We seek the biaxial strain in the (11-20) plane at which the mean nearest-neighbour distance of Si4SnC5 (P3m1) comes to 1.9152 Å, within 0.0010 Å. Each run is a calculation with PBE in the unnamed plane-wave code. The available runs are limited to 0, +0.5, +1 and +1.5 %.

The search starts at 0 %, where the value is 1.9090 Å.

The current value is too low. Since stretching a crystal usually moves its atoms apart, the setting should move accordingly. The next run uses +1 %. Its value is 1.9221 Å.

The last two runs define a straight line. It meets the target at roughly +0.47 %, so the next run is at +0.5 %. The value is 1.9155 Å.

This meets the target of 1.9152 Å within the tolerance. The search stops after three runs.

The runs discussed so far are summarised in the table below, in the sequence in which they were performed.

| strain (%) | mean nearest-neighbour distance (Å) |
|---|---|
| 0 | 1.9090 |
| 1 | 1.9221 |
| 0.5 | 1.9155 |